The task is to find, among 13 crystals that contain tantalum, a crystal whose density of states near the Fermi level is 0.19 states/eV per atom to within 0.04 states/eV per atom. Each candidate is calculated in turn with HSE06, using the unnamed code. The crystal structures used here had been relaxed beforehand with r2SCAN.

For each candidate we already know the mean atomic mass, as listed below.

| candidate | structure | mean atomic mass (u) |
|---|---|---|
| TaMo2SiC4 | P3m1 | 56 |
| Ta2N | P-31m | 125 |
| TiTaSi4 | Amm2 | 57 |
| Ti2Ta2VN5 | P-6m2 | 58 |
| Ta2WMoC4 | Pmm2 | 86 |
| Ta4NbC4 | I4/m | 96 |
| TaRu3Si2 | P4/mmm | 90 |
| TaNbCN | P-6m2 | 75 |
| HfTaNbRu3 | P4mm | 126 |
| Ta6Nb | R-3 | 168 |
| Ta2NbN3 | Amm2 | 83 |
| Ta3Nb2 | I4/mmm | 146 |
| TiTa4Mo5 | P4/mmm | 125 |

Since earlier results for crystals that contain tantalum show that those with a higher mean atomic mass mostly have a higher density of states near the Fermi level, we let the mean atomic mass guide our choice.

1. We begin the search with TiTaSi4, obtaining a density of states near the Fermi level of 0.35 states/eV per atom.
2. Since we are above the target, the next candidate should have a lower mean atomic mass. We choose TaMo2SiC4, whose mean atomic mass is 56 u, and get 0.21 states/eV per atom.

This crystal is therefore the one we were looking for, and the search ends here.